My aim is a crystal among 9 crystals that contain chlorine with a formation energy of -0.78 eV/atom, give or take 0.04 eV/atom. I run r2SCAN calculations in GPAW 26.7.0 for one candidate after another.

Before choosing, I collected the mean nearest-neighbour distance of each candidate from earlier calculations, as shown in the following table.

```
candidate           mean nearest-neighbour distance (Å)
CsCl (CsCl type)                                  3.584
CsAgCl2 (P4/nmm)                                  2.804
InCdS2Cl (P2/m)                                   2.569
Rb2InCuCl6 (Fm-3m)                                2.719
Cs2WCl6 (Fm-3m)                                   2.657
NaAgCl2 (P3m1)                                    2.785
Cu4ICl3 (P-43m)                                   2.377
CuCl (zinc blende)                                2.328
Sc3C2Cl (P-3m1)                                   2.349
```

I used a trend from earlier results for crystals that contain chlorine. Those with a larger mean nearest-neighbour distance mostly have a lower formation energy. The first candidate is NaAgCl2, with a formation energy of -1.36 eV/atom. The value is below the target. I therefore chose Cu4ICl3, with its smaller mean nearest-neighbour distance of 2.377 Å, and got -0.47 eV/atom. A straight line through the last two results puts the target at a mean nearest-neighbour distance of about 2.519 Å. Of the remaining candidates, InCdS2Cl comes nearest (2.569 Å), and it gives -0.77 eV/atom. This is the crystal I was looking for, so the search ends after three runs.